At what pressure would the density of Cu3SeO2 (P-6m2) reach 6.349 g/cm³, within 0.020 g/cm³? Calculations with PBEsol in SIESTA were used to find out. Only a fixed set of settings was available for the simulations: 0, 2.5, 5 and 7.5 GPa.

The initial run was made at 7.5 GPa and gave 6.577 g/cm³. With the current value too high, the search drew on a basic fact: pressure raises the density. Following it, the next run was made at 5 GPa and gave 6.459 g/cm³.

Fitting a straight line to the last two runs gave an estimate of about 2.7 GPa. The closest available setting was 2.5 GPa, and it yielded 6.335 g/cm³. The value was within the tolerance of the target, which ended the search after three runs.